Of 11 crystals that contain potassium, I want the one whose density is 3.11 g/cm³, within 0.20 g/cm³. Calculations with PBE in VASP are done for one candidate at a time. Here is the mean atomic mass of each candidate, known beforehand.

| candidate | mean atomic mass (u) |
|---|---|
| K2Be2Pt (P6/mmm) | 58.3 |
| KZrN (P4/nmm) | 48.1 |
| KCa (R-3m) | 39.6 |
| KH (P6_3/mmc) | 20.1 |
| K2BO3 (P6/mmm) | 22.8 |
| KBa (P4/mmm) | 88.2 |
| KRu (R-3m) | 70.1 |
| KBe4I (P6/mmm) | 33.7 |
| KSi3I (P4mm) | 50.1 |
| KGe3 (I-4m2) | 64.2 |
| KMgPd3 (P4/mmm) | 76.5 |

For crystals that contain potassium, those whose mean atomic mass is higher have mostly had a density that is higher as well, according to earlier results. That guides which candidate comes next. The calculation for KGe3, the first candidate, gives 4.01 g/cm³. Above target. The next choice is KSi3I, with a lower mean atomic mass of 50.1 u, giving 3.19 g/cm³. The search is complete after two runs, since this crystal is the one that was looked for.